At which strain along [100] under uniaxial stress does the uniaxial stress of AlInCu2O4 (C2/m) reach −1.374 GPa? A deviation of 0.300 GPa is allowed. The runs use PBE in CP2K. The settings at which a calculation may be performed are restricted to -1, -0.5, +0.5 and +1 %.

The search begins at −1 %. There the value is −2.673 GPa. So far the result was too low. It is known that more stretching needs more tensile stress. That pointed to +0.5 % as the next setting. The run gave 1.355 GPa.

A linear estimate from the last two runs points to about −0.52 %. The run at −0.5 % is the nearest possible. Its value is −1.340 GPa. This is within the tolerance. The search ends here.